At what biaxial strain in the (001) plane is the volume per atom of Si2Ge2SnC (Imm2) 18.796 Å³, to within 0.030 Å³? We find out with PBEsol calculations in VASP. Runs are possible only at -1, 0, +1 and +2 %.

At +2 %, the first result is 19.436 Å³.

Because stretching a crystal usually gives it more volume, a value that is too high calls for a step toward 0 %. That run yields 19.013 Å³.

By a straight line through the two latest runs, the target falls at about -1.0 %. The closest setting, -1 %, yields 18.793 Å³.

That is within the tolerance. The search ends after three runs.